Search over biaxial strain in the (110) plane for BN (zinc blende). Goal: band gap = 6.491 eV within 0.030 eV. Runs: GLLB-SC, GPAW 26.7.0. Input structures: relaxed with PBEsol. Runs are available only at -3, -2, -1 and 0 %.

At 0 %: 6.622 eV. Result of the first run is above the target. That run already sat at the limit of the range, so the search can only move one way. -2 % gives 6.295 eV. A line through the last two results gives about -0.8 %. Nearest setting is -1 %, result 6.473 eV. This is within the tolerance around the target of 6.491 eV, so the search ends here after three runs.